## Determination of the biaxial strain in the (110) plane that yields a prescribed volume per atom in Al2CdS4 (I-4)

The aim is a volume per atom of 22.8 Å³ for Al2CdS4 (I-4), with a tolerance of 0.1 Å³. The required biaxial strain in the (110) plane is located by a series of PBEsol calculations in VASP. The settings considered here are restricted to -1.2, 0, +1.2 and +2.4 %.

The search is begun at 0 %, where 22.1 Å³ is found. It is known that stretching a crystal usually gives it more volume. With the current value too low, the calculation was therefore repeated at +1.2 %, which yielded 22.5 Å³. A linear estimate from the last two runs places the target near +2.1 %. The closest setting available is +2.4 %, and it yields 22.8 Å³. This lies within the tolerance, and the search was concluded after three runs.